This page records a search among 13 crystals that contain oxygen for an electronic permittivity of 2.744 (tolerance 0.100). Calculations were done one by one with PBE in VASP. For each candidate, the band gap from earlier calculations is as follows.

| candidate | structure | band gap (eV) |
|---|---|---|
| LaScAs2O8 | I-4m2 | 3.3 |
| Ba2PbO4 | Pbam | 1.1 |
| Mg4Al6SO12 | I-43m | 4.1 |
| SiGeO4 | P-42_1m | 2.6 |
| NaLi3O2 | Pn-3m | 3.8 |
| MgAlInO4 | R3m | 2.5 |
| MgHfO3 | R3m | 1.9 |
| NaLiN2O6 | R-3 | 3.0 |
| Na3LiC2O6 | Cm | 3.8 |
| LaClO | P4/nmm | 4.1 |
| CsKSnH6O6 | R3 | 3.4 |
| Mg2GeSnO4 | Pm | 1.7 |
| LiTaO3 | P4/mbm | 2.4 |

The choice follows a trend seen earlier among crystals that contain oxygen, where a larger band gap mostly goes with a lower electronic permittivity.

The search starts at Na3LiC2O6, whose electronic permittivity is 2.292. That is too low, so next is a crystal with a smaller band gap: CsKSnH6O6, with 3.4 eV. It gives 2.744. This is the crystal I was looking for, so the search ends here.